# Target effective hole mass: a search through crystals that contain oxygen

Target: an effective hole mass of 1.14 mₑ, within 0.07 mₑ. Candidates: 12 crystals that contain oxygen. Each is calculated in turn with rSCAN in GPAW 26.7.0. The crystal structures had been relaxed with PBEsol before these calculations. The band gap of each candidate is known from earlier calculations. The values are listed below.

```
candidate          band gap (eV)
AlInO3 (P6_3/mmc)           3.00
CuRhO2 (R-3m)               0.98
Au4SO (P-43m)               1.45
Ag4SO (P-43m)               1.14
Sc2GaInO6 (R3)              3.94
TlCuO (Cmcm)                0.50
HfSi2SnO8 (I-4m2)           3.64
HfO2 (Pca2_1)               4.94
LiTa2HO6 (R3)               4.00
MgZnO2 (R-3m)               3.36
Cu4SO (P-43m)               1.41
TiSiO4 (Cmmm)               1.52
```

Earlier results cover crystals that contain oxygen. Within this group, the effective hole mass is mostly larger when the band gap is larger. This trend guides the next choice. First, HfO2 is tried. Its effective hole mass is 1.96 mₑ. Too high. The next pick is MgZnO2, whose band gap is smaller, at 3.36 eV. It gives 1.10 mₑ. Its value meets the target of 1.14 mₑ within the tolerance. The search stops with this crystal.